Matching a wanted band gap across crystals of two elements

Goal: a band gap of 1.018 eV, within 0.100 eV, among 11 crystals of two elements. Candidates are calculated singly with PBEsol+D3(BJ) in Quantum ESPRESSO. The geometries are those obtained by relaxing each crystal with r2SCAN+D3(BJ).

The mean atomic mass of each candidate is already known and is listed below.

\begin{tabular}{lrr}
\hline
candidate & structure & mean atomic mass (u) \\
\hline
SnO & P4/nmm & 67 \\
HgF & wurtzite & 110 \\
PbO & P4/nmm & 112 \\
HgF & I4/mmm & 110 \\
SrO & P4/nmm & 52 \\
BaO & P4/nmm & 77 \\
Bi2Se & P-3m1 & 166 \\
HgI2 & P4\_2/nmc & 151 \\
CdCl2 & R-3m & 61 \\
CuI & P4/nmm & 95 \\
CuI & P3m1 & 95 \\
\hline
\end{tabular}

Among crystals of two elements, a higher mean atomic mass mostly goes with a smaller band gap, as earlier results show. The search uses this to pick candidates.

We start with PbO and obtain 1.202 eV. The value exceeds the target. A crystal with a higher mean atomic mass is next, HgI2 with 151 u, and it gives 1.034 eV. This is the crystal sought. It was found after two runs.